Using r2SCAN+rVV10 in VASP, we calculate the gap between filled and empty levels of 8 silicon-doped crystals one at a time until we find one that reaches 0.21 eV within 0.01 eV.

From earlier calculations we already know the change in volume per atom of each candidate, as listed in the following table.

| candidate | crystal structure | defect | change in volume (%) |
|---|---|---|---|
| Lu4P2S3 | P-6m2 | Si-doped, cell of 27 atoms | 0.96 |
| WSe2 | P6_3/mmc | Si-doped, cell of 24 atoms | -0.03 |
| BiSb3Se6 | R3m | Si-doped, cell of 30 atoms | -1.04 |
| GeBi4Te7 | P-3m1 | Si-doped, cell of 36 atoms | -1.64 |
| BAs | P6_3/mmc | Si-doped, cell of 48 atoms | -0.33 |
| InSe | R3m | Si-doped, cell of 28 atoms | -0.06 |
| BP | R3m | Si-doped, cell of 50 atoms | -0.61 |
| BN | P-6m2 | Si-doped, cell of 36 atoms | 6.55 |

For silicon-doped crystals, earlier results suggest that the change in volume per atom and the gap between filled and empty levels tend to rise together: a larger change in volume per atom mostly comes with a larger gap between filled and empty levels. This helps us choose among the candidates.

The search opens with Si-doped BP, whose calculated gap between filled and empty levels is 0.00 eV. To raise the result, a candidate with a larger change in volume per atom is selected: Si-doped InSe (-0.06 %), giving 0.21 eV. This crystal thus meets the target of 0.21 eV within the tolerance, and the search is complete after two runs.